Which of 10 crystals that contain aluminium has a minimum direct gap of 3.189 eV, within 0.070 eV? Candidates are calculated one by one, using LAK in VASP 6.6.1. All structures were first relaxed at the PBE level.

The following table gives the known mean atomic mass for every candidate.

| candidate | structure | mean atomic mass (u) |
|---|---|---|
| AlGa2InO6 | R3 | 38 |
| Al2GaAs2P | Imm2 | 51 |
| ScAl2InN4 | R-3m | 34 |
| Al2Ga3N5 | I-4m2 | 33 |
| AlGa2InO6 | Cm | 38 |
| Al3B5N8 | C2 | 15 |
| BaZrAl2O6 | R32 | 38 |
| AlInAsP | Pmm2 | 62 |
| AlIn3As3P | Pm | 78 |
| AlInO3 | R3 | 38 |

Past results for crystals that contain aluminium suggest that a higher mean atomic mass mostly means a smaller minimum direct gap, and this is used to guide the search.

The first candidate is Al3B5N8, with a minimum direct gap of 3.716 eV. The value exceeds the target. We therefore moved to Al2Ga3N5, whose mean atomic mass is higher at 33 u, and obtained 3.162 eV. That identifies the crystal sought. The search is complete after two runs.